TaVWN3 (Amm2): setting the mean nearest-neighbour distance by means of strain along [001] under uniaxial stress

This section describes a search for the strain along [001] under uniaxial stress that brings the mean nearest-neighbour distance of TaVWN3 (Amm2) to 2.153 Å, within 0.001 Å. All runs use PBEsol in VASP 6.6.1. Runs can be carried out at -2.4, -1.2, 0, +1.2 and +2.4 % only.

Starting at 0 %, the value obtained is 2.138 Å. With the value too low, the relation that stretching a crystal usually moves its atoms apart determines the side on which to continue. The run at +1.2 % returns 2.146 Å. On a linear estimate from the last two runs, the target lies near +2.3 %. The closest setting available is +2.4 %, and the result there is 2.153 Å. This result is within the tolerance, and the search ends after three runs.